Volume per atom of ScAl2BiO6 (I-42m) as a function of pressure

At what pressure does ScAl2BiO6 (I-42m) have a volume per atom of 9.67 Å³, within 0.02 Å³? Calculations with PBEsol in VASP 6.6.1 answer this. Runs exist for 0, 2, 4 and 8 GPa only.

At 0 GPa, the starting point, the result is 10.02 Å³. It is known that pressure lowers the volume per atom. With the current value too high, the next run uses 4 GPa and yields 9.83 Å³.

On a straight line through the previous two results the target falls at about 7.4 GPa. Running at 8 GPa, the nearest setting, gives 9.66 Å³. With 9.66 Å³ at 8 GPa, the 9.67 Å³ target is reached after three runs.